At which biaxial strain in the (001) plane does the mean nearest-neighbour distance of LiBO2 (I-42d) come to 1.611 Å, within 0.001 Å? This was answered with PBEsol calculations in Quantum ESPRESSO. Runs were possible only at -0.75, 0, +0.75 and +1.5 %.

At 0 %, the first run gave 1.602 Å. The value so far was too low. Since stretching a crystal usually moves its atoms apart, the next run used +0.75 %, which gave 1.606 Å. A straight line through the two latest runs gave about +1.69 % for the target, so the next run was at +1.5 %, the closest available. It gave 1.611 Å. This was close enough to 1.611 Å to end the search. In total it took three runs.